At which biaxial strain in the (010) plane does the volume per atom of Mg2Zn2CdTe5 (Imm2) reach 31.354 Å³, within 0.050 Å³? Calculations with PBEsol in the unnamed plane-wave code answer this. Only the settings -1.5, -0.75, 0, +0.75 and +1.5 % are available for a run, and the search stays within them.

At 0 %, the first calculation yields 31.236 Å³. So far the value is too low. We know that stretching a crystal usually gives it more volume. This points to +1.5 % as the next setting, and it yields 31.792 Å³.

With the target between the results at 0 % and +1.5 %, the next setting is +0.75 %. It returns 31.509 Å³. Neither 0 % nor +0.75 % reaches the target within the tolerance, although their results lie on either side of 31.354 Å³, and no setting exists between them. The search therefore reports 0 %, the closer of the two, with 31.236 Å³. Connecting the two results by a straight line gives about +0.32 % for the target.